Sought: the biaxial strain in the (001) plane that brings the mean nearest-neighbour distance of SrCaAsI (Pmm2) to 2.9684 Å, within 0.0004 Å. Each run uses LAK in VASP. Only the settings -0.5, 0, +0.5 and +1 % are available for calculation, and no values in between can be run.

A first run at 0 % yields 2.9625 Å. It is known that stretching a crystal usually moves its atoms apart. Because the current value is too low, the next run used +0.5 % and obtained 2.9644 Å.

Still short of the target in the right direction, the search continues at +1 %. It gives 2.9683 Å. This is within the tolerance. The search is complete after three runs.